### The maximum zone-centre phonon frequency without LO shift of crystals of space group P-6m2: a screening for a specified value

The question is which of 13 crystals of space group P-6m2 has a maximum zone-centre phonon frequency without LO shift of 429.18 cm⁻¹, within 20.00 cm⁻¹. The maximum zone-centre phonon frequency without LO shift is calculated for one candidate at a time with PBE in VASP. The following table gives, for each candidate, the mean nearest-neighbour distance taken from earlier calculations.

```
candidate  mean nearest-neighbour distance (Å)
Cs3Br2Cl                                 3.629
WMoSb2                                   2.744
Tl3I2Br                                  3.483
In2CO                                    2.261
Sr3Se2S                                  3.100
ScTaS2                                   2.509
TiMoN2                                   2.156
Ca3Se2S                                  2.942
Mg3Se2S                                  2.702
Sc3GaN4                                  2.117
TaPbSe2                                  2.730
LiInO2                                   2.112
Cs3HBr2                                  3.539
```

Among crystals of space group P-6m2, earlier results indicate that a larger mean nearest-neighbour distance mostly goes with a lower maximum zone-centre phonon frequency without LO shift. The search uses this as a guide.

For Tl3I2Br, the first candidate, the result is 88.13 cm⁻¹.

This is below the target, so a crystal with a smaller mean nearest-neighbour distance is taken next. The choice is ScTaS2, whose mean nearest-neighbour distance is 2.509 Å, and it gives 407.18 cm⁻¹.

A straight line through the last two results puts the target at a mean nearest-neighbour distance of about 2.442 Å. Of the remaining candidates, In2CO comes closest (2.261 Å), and it gives 440.38 cm⁻¹.

This lies within the tolerance, and the crystal is accordingly the one being looked for.